Using PBEsol in the unnamed plane-wave code, we calculate the mean nearest-neighbour distance of 13 crystals of space group Pm one by one until we find a mean nearest-neighbour distance of 2.4164 Å within 0.0200 Å. The following table gives the known mean atomic mass of each candidate.

| candidate | mean atomic mass (u) |
|---|---|
| Cd4Te2SeS | 102.0 |
| Ni3RuSiGe3 | 65.4 |
| Si3GeSn2Sb8 | 97.7 |
| Si3Ge3N8 | 29.6 |
| Pd3PtSi4 | 78.3 |
| CoPt3SiGe3 | 111.3 |
| Sc4Te3Se3 | 80.0 |
| Ni3PdSi4 | 49.4 |
| TaNbMo2As8 | 88.8 |
| Al2Ga3In2BP8 | 47.0 |
| In4TeS3 | 85.4 |
| NbCo4Ni3Si4 | 51.4 |
| AlIn2SbN2 | 67.7 |

Earlier results for crystals of space group Pm show that those with a higher mean atomic mass mostly have a larger mean nearest-neighbour distance. We use this to decide which candidate to try next.

The first candidate is Cd4Te2SeS, and its mean nearest-neighbour distance comes out as 2.6242 Å. The value exceeds the target. Next is In4TeS3, with a lower mean atomic mass, namely 85.4 u. The calculation gives 2.5730 Å. From the last two results, a linear estimate gives a mean atomic mass of about 34.6 u. Among the crystals not yet calculated, Si3Ge3N8 is closest with 29.6 u. Its result is 1.7622 Å. Drawing a straight line through the last two results, we expect the target at a mean atomic mass of roughly 74.6 u. We take Pd3PtSi4 (78.3 u) and obtain 2.4251 Å. We have found the crystal we were looking for, after four runs.